Goal: find the share of Ni replaced by Pd at which the volume per atom of Ni (fcc) reaches 14.59 Å³, within 0.20 Å³. Calculations with PBEsol in the unnamed plane-wave code. Runs are possible only at 0, 25, 50, 75 and 100 %.

At 0 % the result is 10.38 Å³. Too low on the first run, which already used an extreme setting. The search can only continue on the opposite side. 25 % gives 11.54 Å³.

A straight line through the last two runs reaches the target near 91 %. Nearest available setting 100 % gives 14.54 Å³. Done: 14.54 Å³ at 100 %. Three runs in all.